Among 14 crystals of space group I4/mcm that contain oxygen, we look for an effective electron mass of 0.22 mₑ within 0.04 mₑ, running PBE calculations in VASP for one candidate at a time.

The table shows the band gap of every candidate, taken from earlier calculations.

<table>
<tr><th>candidate</th><th>band gap (eV)</th></tr>
<tr><td>PbZrO3</td><td>2.18</td></tr>
<tr><td>LuYO3</td><td>2.60</td></tr>
<tr><td>LaScO3</td><td>3.32</td></tr>
<tr><td>SrZrO3</td><td>3.64</td></tr>
<tr><td>AlBiO3</td><td>1.55</td></tr>
<tr><td>AlInO3</td><td>0.76</td></tr>
<tr><td>SrTiO3</td><td>1.88</td></tr>
<tr><td>ScAlO3</td><td>2.77</td></tr>
<tr><td>MgGeO3</td><td>2.20</td></tr>
<tr><td>LaLuO3</td><td>3.02</td></tr>
<tr><td>Ba4NaSb3O</td><td>0.61</td></tr>
<tr><td>MgZrO3</td><td>2.00</td></tr>
<tr><td>CaZrO3</td><td>3.74</td></tr>
<tr><td>MgHfO3</td><td>2.06</td></tr>
</table>

For crystals of space group I4/mcm that contain oxygen, earlier results show that the effective electron mass mostly rises with the band gap, with a larger band gap giving a larger effective electron mass. This steers the search. First we calculate MgZrO3 and obtain 0.33 mₑ. Too high. We therefore turn to AlBiO3, whose band gap is smaller at 1.55 eV, and obtain 0.23 mₑ. The result identifies this crystal as the one sought, which completes the search.